# A search over the pressure for a target volume per atom of Co8Si3Ge5 (R3)

The aim is to find the pressure at which the volume per atom of Co8Si3Ge5 (R3) equals 11.550 Å³ to within 0.030 Å³. I use PBE calculations carried out with GPAW 26.7.0. Only the settings 0, 3, 6 and 9 GPa could be computed, so the answer has to be chosen from among them.

A first calculation at 0 GPa results in 11.893 Å³.

At this point my result was too high. It is known that pressure lowers the volume per atom, so the next setting I chose was 6 GPa, and it yielded 11.536 Å³. This is close enough to 11.550 Å³ to meet the tolerance, and I stopped there.